The problem is to find which of 14 crystals of space group P-6m2 has a density of 14.96 g/cm³, within 0.50 g/cm³. The density is calculated with PBEsol in VASP, for one candidate at a time.

We have at our disposal the mean atomic mass of each candidate, listed in the table below.

| candidate | mean atomic mass (u) |
|---|---|
| LaGaNi4 | 73.9 |
| V3Pt2Re3 | 137.7 |
| Ta4NbP5 | 97.2 |
| CoIrRu2 | 113.3 |
| CoCu6Pt | 79.4 |
| Ca2SeS | 47.8 |
| Y2GaInSe6 | 83.6 |
| MgTiInC | 49.8 |
| ScAlBi2O6 | 58.6 |
| Ca3TiAs2C | 47.1 |
| Cu2NCl | 44.1 |
| InAu3 | 176.4 |
| Al2NiCu | 44.1 |
| Ta2Nb3C5 | 70.1 |

For crystals of space group P-6m2, earlier results indicate that the density is mostly higher where the mean atomic mass is higher. The choice of candidate is guided accordingly.

1. We begin with Ta4NbP5, for which the calculation gives 10.40 g/cm³.
2. The value lies below the target, which points to a crystal with a higher mean atomic mass. For V3Pt2Re3, with 137.7 u, the result is 16.23 g/cm³.
3. A linear estimate from the last two results places the target near a mean atomic mass of 128.9 u. The closest remaining candidate is CoIrRu2, with 113.3 u. It yields 14.64 g/cm³.

With 14.64 g/cm³, CoIrRu2 meets the target of 14.96 g/cm³. The search required three runs.